## Finding the biaxial strain in the (001) plane that gives AlGa3In2As6 (Cm) a chosen minimum direct gap

The task is to find the biaxial strain in the (001) plane at which AlGa3In2As6 (Cm) has a minimum direct gap of 1.210 eV, give or take 0.002 eV. We use mBJ in VASP and try one setting after another. The structures used here were not relaxed with the same method but had been relaxed beforehand with r2SCAN. Only -2.4, -1.2, 0, +1.2 and +2.4 % are available as settings for the runs, and any answer must be chosen from among them.

Our first calculation, at 0 %, yields 1.161 eV. This is too low, but from a single run we cannot yet tell which way to go, so we make a second run at -2.4 %. It gives 1.216 eV.

Because the target is somewhere between the values at -2.4 % and 0 %, the next step is -1.2 %, which yields 1.210 eV. That result is close enough to the target, 1.210 eV, and the search ends after three runs.